## The defect formation energy of point defects in crystals that contain lead and the search for a target value

Which of 9 point defects in crystals that contain lead has a defect formation energy of 2.260 eV, within 0.200 eV? To answer this, we run PBE calculations in Quantum ESPRESSO, one candidate at a time.

The table below lists the maximum shift of a host atom for each candidate, taken from earlier calculations.

```
candidate	crystal structure	defect	max. shift of a host atom (Å)
PbTiO3	P4mm	Pb vacancy, +0.5% biaxial strain in the (001) plane, cell of 29 atoms	0.24
ZrTiPb2O6	Imm2	Ti-on-Zr antisite, cell of 40 atoms	0.14
SnPb2TeS2	P3m1	S-on-Sn antisite, cell of 24 atoms	0.22
ZrHfPb2O6	R3m	O vacancy (3-fold site), cell of 29 atoms	0.44
PbS	rock salt	O interstitial, cell of 33 atoms	0.54
KPb2	cubic Laves	K vacancy, cell of 23 atoms	0.17
BaHf2PbO6	Pmm2	Ba interstitial, cell of 31 atoms	3.24
PbSe	rock salt	Se vacancy, cell of 31 atoms	0.06
GaPb3	P6_3/mmc	Pb-on-Ga antisite, cell of 24 atoms	0.06
```

Earlier results show a trend for point defects in crystals that contain lead. When their maximum shift of a host atom is larger, their defect formation energy is mostly higher as well, so I let this guide the choice.

We begin the search with the Pb-on-Ga antisite in GaPb3. Its defect formation energy comes out as -0.247 eV.

With the result below the target, we turn to a larger maximum shift of a host atom. The candidate the O interstitial in PbS has a maximum shift of a host atom of 0.54 Å and gives -0.245 eV.

Because the result is too low, we move to a larger maximum shift of a host atom and choose the Ba interstitial in BaHf2PbO6 (3.24 Å). Its result is 2.283 eV.

This matches 2.260 eV within the tolerance, so the search ends here after three runs.